I am looking for a crystal among 9 crystals of the NiAs type whose transverse speed of sound is 4.748 km/s, within 0.200 km/s. Each candidate is calculated in turn with PBEsol in VASP 6.6.1. The candidates and their known mean atomic masses are:

\begin{tabular}{lr}
\hline
candidate & mean atomic mass (u) \\
\hline
VP & 41.0 \\
VAs & 62.9 \\
LiBr & 43.4 \\
AlCu & 45.3 \\
NiAs & 66.8 \\
VN & 32.5 \\
SiC & 20.0 \\
ZnCu & 64.5 \\
PdBi & 157.7 \\
\hline
\end{tabular}

The choice is guided by earlier results for crystals of the NiAs type. In these, crystals with a higher mean atomic mass mostly have a lower transverse speed of sound. I start with NiAs, which gives 2.589 km/s. Too low, so I pick SiC, whose mean atomic mass is lower at 20.0 u. Its result is 6.629 km/s. A straight line through the last two results puts the target at a mean atomic mass of about 41.8 u. Of those left, VP comes nearest (41.0 u). It gives 4.655 km/s. This is the crystal that was looked for, so the search ends here.